We look for the thickness of a hydrogen-capped film with (11-20) faces at which Si2GeSn (R3m) has an ionisation energy of 4.51 eV. A deviation of up to 0.03 eV is accepted. The calculations use PBE in SIESTA. The geometries come from an earlier relaxation with PBEsol, a separate method. We can run calculations at the following settings only: 4.1, 6.1, 8.1 and 10.2 Å.

The search starts at 4.1 Å. The result is 4.94 eV. With the starting setting at the edge of what is available and its result above the target, the search can only proceed in one direction. It moves to 6.1 Å, where the calculation returns 4.68 eV. The last step moved toward the target but fell short. So the next setting is 8.1 Å, further along. The result is 4.51 eV. With 4.51 eV at 8.1 Å, the target is met. The search took three runs.

The runs described above are summarized in the next table. Their order is the order in which they were made.

| thickness (Å) | ionisation energy (eV) |
|---|---|
| 4.1 | 4.94 |
| 6.1 | 4.68 |
| 8.1 | 4.51 |